Task: among 9 crystals of space group P-42m, identify one whose volume per atom is 11.80 Å³ to within 1.00 Å³. The volume per atom is obtained with PET-OMat-S calculations in UPET, one crystal at a time.

Known values of mean atomic mass for the candidates:

\begin{tabular}{lr}
\hline
candidate & mean atomic mass (u) \\
\hline
GeSnPb14 & 193 \\
Zn5CdP4 & 56 \\
SrLiAl2InP4 & 43 \\
GeSnC14 & 22 \\
Li2HgI4 & 103 \\
AlGaIn2As4 & 78 \\
AlGa2AsN4 & 37 \\
Co8SiN & 51 \\
CaCdCu4Sn2S8 & 56 \\
\hline
\end{tabular}

Earlier results suggest that, for crystals of space group P-42m, a higher mean atomic mass usually comes with a larger volume per atom, so we choose accordingly. First, GeSnPb14: 41.68 Å³. The result is too high, so a crystal with a lower mean atomic mass comes next: CaCdCu4Sn2S8, with a mean atomic mass of 56 u. It gives 22.19 Å³. Above target, so the next candidate has a lower mean atomic mass. This is GeSnC14, at 22 u, giving 7.65 Å³. Linearly, the target corresponds to a mean atomic mass of about 32 u. Among the remaining crystals, AlGa2AsN4, with 37 u, is nearest. It gives 12.46 Å³. The result agrees with the target of 11.80 Å³ within the tolerance, so this is the crystal sought.